I ask at which biaxial strain in the (0001) plane the band gap of SiC (P3m1) reaches 0.628 eV, within 0.020 eV, and answer this with PBE+D3(BJ) calculations in CP2K 2026.2. The settings available to me were -1.5, -0.75, 0, +0.75 and +1.5 %, and I have no results in between.

The initial run at 0 % gives a value of 0.817 eV. This is too high, and a single run does not show which direction to take, so I run a second calculation at +0.75 %. It gives 0.919 eV. A linear estimate from the last two points gives about -1.39 %. I therefore run at -1.5 %, the nearest available setting, and get 0.585 eV. Since the results at -1.5 % and 0 % bracket the target, I choose -0.75 %, between them, and obtain 0.706 eV. Neither -1.5 % nor -0.75 % reaches 0.628 eV within the tolerance, although these neighbouring settings enclose it. I therefore report -1.5 %, whose result of 0.585 eV is the closest. From a linear interpolation between the two results, the target would be met at about -1.23 %.